**The biaxial strain in the (001) plane required for a target volume per atom in Ge2SiN4 (Pm)**

We sought the biaxial strain in the (001) plane at which the volume per atom of Ge2SiN4 (Pm) reaches 12.091 Å³ within 0.020 Å³, using PBEsol calculations in VASP. Calculations are available only at the following settings: 0, +1, +2 and +3 %.

We began at +1 %, which yields 11.832 Å³.

It is known that stretching a crystal usually gives it more volume. As the value so far was too low, the search moved to +3 %, where the result was 12.105 Å³.

This agrees with the target of 12.091 Å³ within the tolerance, and the search ends after two runs.